# Matching a target band gap within crystals of space group C2

Which of 10 crystals of space group C2 has a band gap of 4.8 eV, within 0.2 eV? You calculate the band gap for one candidate at a time with HSE06@PBE in GPAW. The structures come from an earlier relaxation with PBE, not with the method used here.

The table below lists the mean atomic mass of every candidate, which is already known.

| candidate | mean atomic mass (u) |
|---|---|
| K2Na2SiGeAs4 | 52.46 |
| TeSe2 | 95.18 |
| Al4N3F3 | 20.69 |
| GePb2O6 | 64.78 |
| HfSi2SnO8 | 40.11 |
| SrHfAl6O12 | 31.00 |
| ZnHg2S3 | 93.79 |
| Li2AlInW4O16 | 47.79 |
| CdHgS2 | 94.28 |
| K2Hg3Ge2Se8 | 97.13 |

Past results for crystals of space group C2 guide the search. In these crystals a higher mean atomic mass mostly means a smaller band gap.

You start with SrHfAl6O12, which gives 5.2 eV.

The value is too high. Next is HfSi2SnO8, whose mean atomic mass of 40.11 u is higher, and the result is 5.2 eV.

That is too high, so the next candidate has a higher mean atomic mass: K2Na2SiGeAs4, with 52.46 u. It gives 1.4 eV.

The last two points suggest, on a straight line, a mean atomic mass of roughly 41.41 u. Among the remaining crystals Li2AlInW4O16 is closest, at 47.79 u. Its result is 4.7 eV.

That matches the target of 4.8 eV, and the search ends after four runs.